Among 8 crystals of space group Cmmm that contain nickel, which one reaches a density of states near the Fermi level of 0.71 states/eV per atom within 0.03 states/eV per atom? PBEsol calculations in FLEUR test one candidate at a time. The mean atomic mass of the candidates, known in advance, is listed below.

```
candidate  mean atomic mass (u)
Fe2NiPt                    91.4
CoNi3                      58.8
Al4Ni3Ag                   49.0
CoNi2Pt                    92.8
Ni2PtMo3                  100.1
Fe3Ni2Pt                   80.0
Ni2PtRu3                  102.6
Co2NiPd                    70.7
```

Among crystals of space group Cmmm that contain nickel, a higher mean atomic mass has mostly gone with a higher density of states near the Fermi level in earlier results, and the search uses this as a guide. The calculation for CoNi2Pt comes first and yields 1.37 states/eV per atom. Too high, so the search moves to a lower mean atomic mass. The choice is CoNi3, with 58.8 u, which gives 1.35 states/eV per atom. This is too high, so the next candidate has a lower mean atomic mass: Al4Ni3Ag, at 49.0 u. It gives 0.32 states/eV per atom. The search ends without a match. From the results so far and the rule that guided the search, the wanted crystal should have a mean atomic mass between 49.0 u and 58.8 u, yet no untried candidate falls in that range. The closest result was 0.32 states/eV per atom, for Al4Ni3Ag.